# Tuning the mean nearest-neighbour distance of WSe2 (single layer) by varying the biaxial strain in its plane

The question was at which biaxial strain in its plane WSe2 (single layer) would have a mean nearest-neighbour distance of 2.5383 Å, to within 0.0010 Å. Calculations with GFN1-xTB in tblite were used to answer it. The only settings at which runs could be carried out were 0, +1, +2 and +3 %.

A first run was made at +1 %. It gave 2.5305 Å. At this point the value was too low. From physics, stretching a crystal usually moves its atoms apart. Following this, +2 % was run next and gave 2.5381 Å. This met the target of 2.5383 Å within the tolerance, so the search was complete.